The question here is which strain along [0001] under uniaxial stress brings the volume per atom of Be (hcp) to 7.963 Å³ within 0.020 Å³, and we address it with PBEsol in VASP 6.6.1. Because the runs could be performed only at -2.4, -1.2, 0, +1.2 and +2.4 %, the search for the wanted value is restricted to these settings.

Starting at 0 %, the calculation returns 7.854 Å³. The value so far was too low. Because stretching a crystal usually gives it more volume, the next run used +1.2 %, which gave 7.949 Å³. That is close enough to the target of 7.963 Å³, and the search is complete after two runs.